**Finding the biaxial strain in the (0001) plane that gives Cs6Br4O (R-3c) a wanted minimum direct gap**

The question here concerns Cs6Br4O (R-3c): what biaxial strain in the (0001) plane brings its minimum direct gap to 1.883 eV, give or take 0.004 eV? Calculations with PBEsol, carried out in SIESTA 5.4.2, provide the answer. Before these calculations, the crystal structures had been relaxed with a different method, namely PBE. The calculations, however, can only be carried out at -1.6, -0.8, 0, +0.8 and +1.6 %, and at no other settings.

A first calculation at +1.6 % returns 1.840 eV. The first run already used a setting at one end of the available range, and its value came out too low. Only settings on one side of it are therefore left to try, so the search moves on to +0.8 %, which gives 1.860 eV. The linear estimate based on the two most recent runs is about -0.12 %. Since 0 % is the nearest setting available, we calculate there and find 1.882 eV. The result is close enough to the target value of 1.883 eV to fall within the tolerance, and the search is complete after three runs.

For reference, every run discussed so far is collected in the following table, in the order in which it was carried out.

```
strain (%)	minimum direct gap (eV)
1.6	1.840
0.8	1.860
0	1.882
```